We want to find, among 9 crystals that contain germanium, one whose mean nearest-neighbour distance is 2.503 Å to within 0.010 Å. Each candidate is calculated in turn with PBE in GPAW 26.7.0. The mean atomic mass of each candidate is already known and is listed below.

| candidate | structure | mean atomic mass (u) |
|---|---|---|
| Pt4SiGe | C2/m | 146.84 |
| BeGeAs2 | I-42d | 57.87 |
| GeSnTeS | Cm | 87.75 |
| Cu2Ge | P4/nmm | 66.57 |
| TaNbGe2 | P4/mmm | 104.78 |
| Zn3Ge2 | P4/mbm | 68.28 |
| SiGe2 | C2/m | 57.78 |
| TiTaSi2Ge2 | F222 | 71.71 |
| CoNiSiGe | Pmn2_1 | 54.59 |

In earlier results for crystals that contain germanium, the mean atomic mass and the mean nearest-neighbour distance mostly rise together, those with a higher mean atomic mass having a larger mean nearest-neighbour distance. We follow this trend in choosing.

Starting with TiTaSi2Ge2, we obtain 2.595 Å. The result is too high. Following the rule of thumb, we pick CoNiSiGe, which has a lower mean atomic mass of 54.59 u, and obtain 2.310 Å. Following a straight line through the previous two results leads to a mean atomic mass of about 66.18 u, so the next candidate is Cu2Ge, at 66.57 u. It gives 2.496 Å. The result agrees with 2.503 Å within the tolerance, so this is the crystal that was sought.